### The density across crystals that contain magnesium: finding a match

Here the question is which crystal among 11 crystals that contain magnesium reaches a density of 4.305 g/cm³, within 0.080 g/cm³. We calculate the density candidate by candidate with PBE in VASP 6.6.1.

To guide the choice, the table below lists the mean atomic mass of each candidate, which is already known.

```
candidate	structure	mean atomic mass (u)
Mg2CdTe3	P1	90.6
Mg3Te	P1	50.1
CaMg3S4	I4/mmm	30.2
MgS	WC type	28.2
MgSnO4	Cmmm	34.5
SrMg6Mo	P4/mmm	41.2
Mg3Cd2Te5	R3m	93.6
Mg3C	Cu3Au type	21.2
Mg2CdS3	I4/mmm	42.9
MgO	Pnma	20.2
Mg3CdTe4	P-43m	87.0
```

Earlier results for crystals that contain magnesium show that those with a higher mean atomic mass mostly have a higher density, and we use this to guide the choice of candidates.

We start with MgO, whose density comes out as 2.959 g/cm³. Too low. A crystal with a higher mean atomic mass should bring us closer, so we try Mg3CdTe4 with 87.0 u, which gives 4.139 g/cm³. Because the value is below the target, we look for a higher mean atomic mass and take Mg3Cd2Te5 (93.6 u). Its result is 4.416 g/cm³. A straight line through the last two results puts the target at a mean atomic mass of about 91.0 u. Of the candidates left, Mg2CdTe3 is closest, at 90.6 u. It gives 4.262 g/cm³. This matches the target of 4.305 g/cm³, so the search stops after four runs.